**Searching films with (100) faces for a given electron affinity**

The target is an electron affinity of 4.00 eV, with a tolerance of 0.10 eV, among 11 films with (100) faces. Each candidate is calculated separately with HSE06@PBE in GPAW. All geometries come from an earlier relaxation with LDA.

Earlier calculations give the band gap for every candidate, listed below.

```
candidate      crystal structure                    film  band gap (eV)
SnO2(100)               I4_1/amd                   6.0 Å           2.95
Al3AsP2(100)                Imm2                   7.8 Å           2.05
SiPbO4(100)               Pmn2_1                   6.0 Å           1.75
RbGaBrF3(100)                  –  7 Å, Br at the surface           5.49
ZnHgF4(100)                    –  10 Å, F at the surface           3.44
GaIn2P3(100)                Imm2                   6.0 Å           1.14
MgGeN2(100)               Pna2_1                  13.7 Å           2.77
ZnGeN2(100)               Pna2_1                   5.4 Å           2.83
Al2O3(100)                  C2/m                  11.4 Å           6.34
TaNbO5(100)               Pmn2_1                   9.5 Å           4.08
LiAgS(100)                  Cmcm                   6.8 Å           3.03
```

In earlier results for films with (100) faces, the band gap and the electron affinity mostly move in opposite directions. A larger band gap therefore points to a smaller electron affinity, and that guides the choice.

The first candidate is RbGaBrF3(100), with an electron affinity of 2.33 eV. The last result lies below the target. Going to a smaller band gap, the choice is TaNbO5(100) with 4.08 eV, giving 3.21 eV. The straight line through the two most recent results crosses the target at a band gap of about 2.81 eV. ZnGeN2(100), at 2.83 eV, is the closest candidate left and gives 3.74 eV. From the last two results, the linear estimate is a band gap of about 2.22 eV. Among those left, Al3AsP2(100) is nearest with 2.05 eV. It gives 4.05 eV. With this result inside the tolerance, the search is complete after four runs.